### Exercise: tuning the in-plane stress of ZrHf4Ti3O4 (Cm) through the biaxial strain in the (010) plane

We want the biaxial strain in the (010) plane at which ZrHf4Ti3O4 (Cm) has an in-plane stress of -4.95 GPa. A deviation of up to 0.50 GPa is acceptable. The calculations use MACE-MPA-0 in MACE. Runs are possible only at the settings -1.6, -0.8, +0.8 and +1.6 %.

At +0.8 %, the calculation gives 2.33 GPa. Physics helps here: more stretching needs more tensile stress. The current value is too high. So we move to -1.6 %. Its result is -5.22 GPa. The result agrees with the target -4.95 GPa within the tolerance. We stop after two runs. If we interpolate between the runs, the exact value -4.95 GPa lies at roughly -1.514 %.